## Screening crystals that contain iodine for a chosen mean nearest-neighbour distance

Which of these 9 crystals that contain iodine has a mean nearest-neighbour distance of 2.74 Å? We accept anything within 0.05 Å and check candidates one by one with PBE calculations in VASP 6.6.1. For every candidate we already know the mean atomic mass, listed below.

\begin{tabular}{lrr}
\hline
candidate & structure & mean atomic mass (u) \\
\hline
TiHI & P6\_3/mmc & 58.59 \\
In3ICl2 & P-6m2 & 90.38 \\
KI & rock salt & 83.00 \\
Cs2LiSbI6 & Amm2 & 115.59 \\
RbIO4 & I4\_1/a & 46.06 \\
ZnCdIN & R3m & 79.67 \\
BaSnAsI & Pmm2 & 114.47 \\
Pb3As4P2I4 & P3m1 & 114.68 \\
Pd16SbPI2 & I-4 & 105.46 \\
\hline
\end{tabular}

Earlier results give a useful rule for crystals that contain iodine: where the mean atomic mass is higher, the mean nearest-neighbour distance is mostly larger as well. We let this guide the choice. First up is KI, with a mean nearest-neighbour distance of 3.59 Å. The result exceeds the target. The next choice, RbIO4, has a lower mean atomic mass of 46.06 u and gives 2.00 Å. If we draw a straight line through the last two points, the target sits near a mean atomic mass of 63.25 u. The nearest remaining candidate is TiHI, at 58.59 u, which gives 2.15 Å. With the value below the target, ZnCdIN is tried next for its higher mean atomic mass of 79.67 u. The result is 2.48 Å. Let's take stock after four runs. Going by the results so far and the rule we used to steer the search, the crystal we want should have a mean atomic mass between 79.67 u and 83.00 u. None of the candidates we haven't tried yet falls in that window, so the search ends here without a match. The closest we got was ZnCdIN, at 2.48 Å.